Which of 11 crystals that contain magnesium has a transverse speed of sound of 4.4 km/s, within a tolerance of 0.1 km/s? To answer this, the transverse speed of sound of individual candidates is calculated in turn with SevenNet-l3i5 in SevenNet. For each candidate, the volume per atom has been determined in previous calculations, as summarised in the table below.

| candidate | structure | volume per atom (Å³) |
|---|---|---|
| MgZnGeSnO6 | R3 | 11.074 |
| LiMg2In2Ni3 | P-4m2 | 15.311 |
| Mg3ZnO4 | R-3m | 9.779 |
| Mg2Cd2TeSe3 | Pmm2 | 30.033 |
| Mg2Hf3O8 | P6_3mc | 12.646 |
| Mg4Ta2O9 | P321 | 11.505 |
| Mg2BiSb3O12 | Cmm2 | 12.065 |
| MgScGaO4 | R3m | 11.601 |
| SrMgC2O6 | Pmc2_1 | 11.710 |
| Mg5TeSe2S2 | Imm2 | 26.541 |
| Mg3Zn2Se2S3 | R3m | 23.388 |

The choice of candidates draws on earlier results for crystals that contain magnesium, which indicate that a larger volume per atom mostly goes together with a lower transverse speed of sound.

The calculation for Mg5TeSe2S2, taken first, gives 2.4 km/s. Since the result falls short of the target, the next candidate is chosen with a smaller volume per atom. This is Mg3ZnO4, with a volume per atom of 9.779 Å³, and its calculation yields 4.4 km/s. The deviation from the target lies within the tolerance. This crystal is accordingly the one sought, found after two runs.